Which of 12 germanium vacancies in crystals that contain germanium has a defect formation energy of 2.458 eV, within 0.400 eV? The defect formation energy is calculated with SevenNet-0 in SevenNet, one candidate at a time. Known outward shift of the neighbours of the candidates, from earlier calculations:

```
candidate   crystal structure                                                defect  mean outward shift of neighbours (Å)
Ge3N4                    P31c            Ge vacancy (site 2 of 2), cell of 27 atoms                                -0.029
Si2GeO6                    C2                          Ge vacancy, cell of 35 atoms                                -0.058
Si3Ge2SnC2               P3m1            Ge vacancy (site 2 of 2), cell of 31 atoms                                -0.377
Si4Ge                     R3m            Ge vacancy (site 1 of 2), cell of 29 atoms                                -0.280
Ge7Sn                   P-43m           Ge vacancy (next to 4 Ge), cell of 31 atoms                                -0.337
Ge9Sn                     R3m            Ge vacancy (site 7 of 9), cell of 29 atoms                                -0.304
MoSiGe                   I4mm                          Ge vacancy, cell of 26 atoms                                -0.025
Si7Ge3                   Imm2            Ge vacancy (site 1 of 2), cell of 29 atoms                                -0.282
Si2GeSn3                 P3m1                          Ge vacancy, cell of 23 atoms                                -0.359
ZrHfTiGeO8                I-4                          Ge vacancy, cell of 59 atoms                                 0.192
SiGeO4                   Cmmm                          Ge vacancy, cell of 23 atoms                                 0.083
Si5Ge7                     C2  Ge vacancy (next to 2 Ge and 2 Si), cell of 35 atoms                                -0.298
```

Among germanium vacancies in crystals that contain germanium, a larger outward shift of the neighbours has mostly gone with a higher defect formation energy in earlier results. The choice of the next candidate relies on this, within germanium vacancies in crystals that contain germanium only.

The search begins with the Ge vacancy in Si2GeSn3, whose defect formation energy comes out at 0.873 eV. Below target, so a larger outward shift of the neighbours is needed. The Ge vacancy in Si5Ge7, at -0.298 Å, gives 1.806 eV. By linear estimate from the last two results, the target lies near an outward shift of the neighbours of -0.255 Å. The closest remaining candidate, the Ge vacancy in Si4Ge at -0.280 Å, gives 2.276 eV. This crystal is the one that was looked for. No further candidates are checked.